## Determination of the share of Ge replaced by Si at which MgGeN2 (Pna2_1) attains a specified band gap

At which share of Ge replaced by Si does the band gap of MgGeN2 (Pna2_1) come to 4.89 eV, to within 0.10 eV? This is answered here by GLLB-SC calculations using GPAW 26.7.0. All crystal structures had first been relaxed with LDA before the values were calculated. Calculations are available only at the settings 0, 25, 50, 75 and 100 %.

At 75 %, a value of 6.35 eV is obtained. The value is above the target, and the direction of change is not yet known, so 25 % is tried next. It gives 5.50 eV. The result moved toward the target without reaching it. Continuing to 0 % gives 4.92 eV. With this result inside the tolerance, the search is complete after three runs.